### Selection from crystals of space group P3m1 by density

Sought is the crystal among 12 crystals of space group P3m1 with a density of 6.638 g/cm³, within 0.200 g/cm³. The density is calculated one candidate at a time with LDA in VASP 6.6.1. The mean atomic mass, already known for each candidate, is listed below.

```
candidate  mean atomic mass (u)
CuHgO2                    74.03
B3AsPN                    25.39
ZnCoO2                    39.08
Ta3VCN3                   80.98
YInN2                     57.94
Al3B3Sb5P                 62.76
GaB2SbAs2                 60.49
TaWMo3As5                102.72
AlInSbP                   73.63
Re2Se3S                  106.90
ZrHfMoN3                  67.95
CdCuO2                    51.99
```

Among crystals of space group P3m1, a higher mean atomic mass has mostly been found together with a higher density in earlier calculations, and the search is guided accordingly.

1. The first candidate is ZrHfMoN3, with a density of 10.473 g/cm³.
2. Too high. A lower mean atomic mass is chosen next, that of ZnCoO2 (39.08 u), which yields 5.909 g/cm³.
3. A straight line through the last two results puts the target at a mean atomic mass of about 43.69 u. CdCuO2 comes nearest among those left (51.99 u) and gives 6.647 g/cm³.

This crystal is therefore the one that was sought, and the search ends.